Which pressure gives TiPd4Ge (P-6m2) a lattice parameter a of 4.3373 Å, within 0.0030 Å? Runs with PBEsol in CP2K settle the question. Calculations are available only at the following settings: 0, 3, 6 and 9 GPa.

A first run is made at 0 GPa. It gives 4.3599 Å.

The value so far is too high. Since pressure usually shortens the lattice parameters, the next run uses 3 GPa, which gives 4.3389 Å.

With this value inside the tolerance, the search is complete after two runs.